### Tuning the in-plane stress of LaCuO2 (R-3m) through the biaxial strain in the (11-20) plane

To find the biaxial strain in the (11-20) plane at which LaCuO2 (R-3m) attains an in-plane stress of -2.739 GPa, within 0.600 GPa, we performed a series of HSE06 calculations with the unnamed plane-wave code. Since runs are possible only at -3, -1.5, +1.5 and +3 %, the answer is restricted to these values.

At +1.5 %, the initial run gives 2.911 GPa. It is known that more stretching needs more tensile stress. As the current result was too high, this pointed to -1.5 % as the next setting, and the run there gave -3.084 GPa. This is close enough to the target of -2.739 GPa to fall within the tolerance, which ended the search.